The in-plane stress of Ga2AsP (P-4m2) is to be brought to 2.35 GPa, within 0.30 GPa, by choosing the biaxial strain in the (001) plane. Each run is a PBEsol calculation in VASP. Restrict the search to -2, -1, +1 and +2 %, since these are the only settings at which runs can be carried out.

Starting at −1 %, the calculation gives −1.33 GPa. The value so far is too low. Since more stretching needs more tensile stress, the next setting to try is +1 %, which gives 1.24 GPa. Linearly, the target would lie at about +1.9 %. The closest setting available is +2 %. It gives 2.38 GPa. That is close enough to the target, so we stop here.